Finding the thickness of a film with (110) faces that gives WSi2 (I4/mmm) a chosen density of states near the Fermi level

At what thickness of a film with (110) faces does the density of states near the Fermi level of WSi2 (I4/mmm) come to 0.472 states/eV per atom, within 0.004 states/eV per atom? I answered this with PBE calculations in FLEUR. All structures had first been relaxed with PBEsol, and these relaxed structures were then used for the calculations. In practice, runs were possible at the following settings and no others: 6.8, 9.1, 11.3 and 13.6 Å.

Starting at 6.8 Å gives a value of 0.700 states/eV per atom. The first run used the setting at one end of the available range, and the value it gave was too high. This meant that only the settings on one side of it were left to try, so the next run used 11.3 Å, which gave 0.471 states/eV per atom. This lies close enough to the target of 0.472 states/eV per atom, and the search was therefore stopped after two runs.